## Identifying a crystal among crystals of space group P3m1 that contain sulfur with a required minimum direct gap

This brief records a search among 14 crystals of space group P3m1 that contain sulfur for a minimum direct gap of 3.034 eV (tolerance 0.050 eV). Each candidate is calculated in turn with GPAW at the HSE06@PBE level. All calculations start from geometries previously relaxed with PBE+D3(BJ).

The table below gives the known mean atomic mass for every candidate.

| candidate | mean atomic mass (u) |
|---|---|
| Al4Se3S | 47.1 |
| Mo4SeS7 | 57.3 |
| ZrHf3Se4S4 | 89.2 |
| Al3Ga5Se6S2 | 60.5 |
| Al2Ga2Se3S | 57.8 |
| ZrSnS4 | 56.4 |
| Sn2Se3S | 84.4 |
| Ga4In4Se5S3 | 76.8 |
| Sn5SeS9 | 64.1 |
| HfSn3Se6S2 | 89.4 |
| ZrPtSe2S2 | 84.7 |
| AlGaIn2Se3S | 74.4 |
| Mo2Te2SeS | 93.0 |
| Sn3SeS5 | 66.2 |

For crystals of space group P3m1 that contain sulfur, previous results indicate that the minimum direct gap is mostly smaller where the mean atomic mass is higher. The choice of candidates is guided accordingly. Sn5SeS9 is calculated first. Its minimum direct gap is 1.929 eV. The last value being too low, Al4Se3S follows, with a lower mean atomic mass of 47.1 u. It returns 3.058 eV. This candidate satisfies the target within the tolerance, which completes the search after two runs.